To identify the pressure giving a lattice parameter c of 13.35 Å (tolerance 0.02 Å) for BaAl2PbO6 (R32), we performed PET-OMAD-S calculations in UPET at several settings. Runs are available at 0, 3, 6 and 12 GPa and at no other settings.

A calculation at 12 GPa gives a value of 13.04 Å. Because pressure usually shortens the lattice parameters, a result that is too low points towards 6 GPa. The calculation at that setting gives 13.21 Å. From the last two runs, a linear estimate puts the target at approximately 1.1 GPa. At 0 GPa, the closest available setting, the value is 13.41 Å. A linear estimate based on the last two points places the target near 1.8 GPa. We therefore ran at 3 GPa, the closest setting available, and obtained 13.31 Å. No available setting meets the tolerance. The target, 13.35 Å, lies between the results for the neighbouring settings 0 GPa and 3 GPa, of which 3 GPa comes closer, at 13.31 Å. Interpolating linearly between them places the target at approximately 1.8 GPa.